Which share of Li replaced by K gives LiF (rock salt) the wanted mean nearest-neighbour distance

The mean nearest-neighbour distance of LiF (rock salt) is to be brought to 2.644 Å (tolerance 0.030 Å) by varying the share of Li replaced by K. Each run uses optB88-vdW in CP2K 2026.2. The calculations can be done at 0, 25, 75 and 100 % and at no other settings.

First run at 75 %: 2.583 Å. The value is below the target, and the direction is not yet known. Second run at 25 % gives 2.320 Å. That step went the wrong way. At 100 % the result is 2.661 Å. That meets the target 2.644 Å within tolerance. Search stopped after three runs. The interpolated setting for exactly 2.644 Å is about 94.6 %.